We search 12 crystals of space group Cmm2 for a crystal with a maximum zone-centre phonon frequency without LO shift of 897 cm⁻¹, accepting deviations up to 20 cm⁻¹. Each candidate is calculated separately with PET-MAD-S 1.6 in UPET 0.3.1. The following table lists the volume per atom of each candidate, as known from earlier calculations.

| candidate | volume per atom (Å³) |
|---|---|
| AlGa3Sb2N2 | 18.42 |
| WGe2SnO8 | 10.61 |
| TiGe2SnO8 | 10.27 |
| Nb2GeSnO8 | 12.22 |
| NaYCu5Ir5 | 15.61 |
| Nb2MoO8 | 14.04 |
| NbWMo2 | 16.34 |
| NaYAg5Ir5 | 18.68 |
| HfSiGe2O8 | 9.72 |
| Mg5Cd3S8 | 23.65 |
| HfSi3Ge2C2 | 16.04 |
| NaYAu5Ir5 | 18.67 |

Earlier results for crystals of space group Cmm2 show that those with a larger volume per atom mostly have a lower maximum zone-centre phonon frequency without LO shift, and this guides the choice of the next candidate. We begin with Mg5Cd3S8, and the calculation gives 386 cm⁻¹. Because the last result is too low, we move to HfSi3Ge2C2, whose volume per atom of 16.04 Å³ is smaller. The calculation yields 745 cm⁻¹. From the last two results on a straight line, the target lies at about 12.82 Å³ in volume per atom. The run on Nb2GeSnO8 (12.22 Å³) gives 818 cm⁻¹. Since the result lies below the target, we turn to a crystal with a smaller volume per atom, namely WGe2SnO8 at 10.61 Å³. It gives 781 cm⁻¹. For WGe2SnO8 the result departs from the target instead of approaching it, so the volume per atom cannot be all that matters. The search goes on from here. Since the result lies below the target, we turn to a crystal with a smaller volume per atom, namely HfSiGe2O8 at 9.72 Å³. It gives 884 cm⁻¹. The search thus ends with HfSiGe2O8, whose value of 884 cm⁻¹ meets the target within the tolerance. It took five runs.